Runs at different values of the biaxial strain in the (100) plane were performed with PBE in CP2K in order to bring the volume per atom of Li2TaNbO6 (Amm2) to 15.146 Å³, within 0.070 Å³. Runs can be carried out at 0, +1.5, +3 and +4.5 % and at no other settings.

A first run at 0 % gives 14.334 Å³. It is known that stretching a crystal usually gives it more volume. With the value so far too low, +1.5 % was therefore calculated next, giving 14.659 Å³. Since the last step was in the right direction but insufficient, the setting is moved on to +3 %, giving 14.995 Å³. The change moved the result towards the target without reaching it, so the setting is advanced further to +4.5 %. This gives 15.342 Å³. The results for +3 % and +4.5 %, two adjacent settings, lie on either side of 15.146 Å³, and both lie outside the tolerance. +3 % gives the closest value, 14.995 Å³. A linear estimate between the two results places the target at about +3.7 %.